### Density of Ba2ZrTiO6 (P4/mmm) as a function of strain along [001] under uniaxial stress

The aim is to find the strain along [001] under uniaxial stress at which the density of Ba2ZrTiO6 (P4/mmm) reaches 5.935 g/cm³, within 0.005 g/cm³. Calculations with PET-OMat-S in UPET 0.3.1 are used to answer this. Because the runs were restricted to 0, +1, +2 and +3 %, intermediate settings are not considered here.

For the first run, at 0 %, the value obtained is 5.963 g/cm³. As the result is too high and stretching a crystal usually lowers its density, the search moves to +1 %. That run gives 5.932 g/cm³. In total two runs were needed, as this result falls within the tolerance. Between the runs, interpolation gives about +0.90 % as the setting for exactly 5.935 g/cm³.